The task is to find the strain along [100] under uniaxial stress at which Zn4Hg4Se3S5 (Cm) has a volume per atom of 23.552 Å³, to within 0.010 Å³. The answer is sought through PBEsol calculations in VASP. Results can be obtained at 0, +1, +2 and +3 % and at no other setting.

A first run at 0 % gives 23.385 Å³. Given that stretching a crystal usually gives it more volume, a value that is too low points towards +1 %. The run at that setting gives 23.452 Å³. The change was in the right direction but too small, and +3 %, further along, is tried next, giving 23.588 Å³. The results at +1 % and +3 % lie on either side of the target. A run at the intermediate setting +2 % gives 23.519 Å³. The search ends without a setting within the tolerance. Neighbouring settings +2 % and +3 % give results on either side of 23.552 Å³. Of these, +2 % is closer, with 23.519 Å³. Interpolating linearly places the target at about +2.5 %.